Biaxial strain in the (111) plane needed for a given Fermi velocity in Ta (bcc)

The Fermi velocity of Ta (bcc) is to be brought to 5.463 ×10⁵ m/s, within 0.008 ×10⁵ m/s, by varying the biaxial strain in the (111) plane. Each run is a GAM calculation in VASP. Runs are possible only at the following settings: -0.5, 0, +0.5 and +1 %.

At -0.5 % the first run gives 5.615 ×10⁵ m/s. Since the first run sat at one end of the range and came out too high, only the settings on the opposite side are left. +0.5 % is next and gives 5.520 ×10⁵ m/s. The last two runs give a linear estimate of about +1.10 %. At +1 %, the nearest available setting, the result is 5.459 ×10⁵ m/s. That is within the tolerance. The search stops here, after three runs.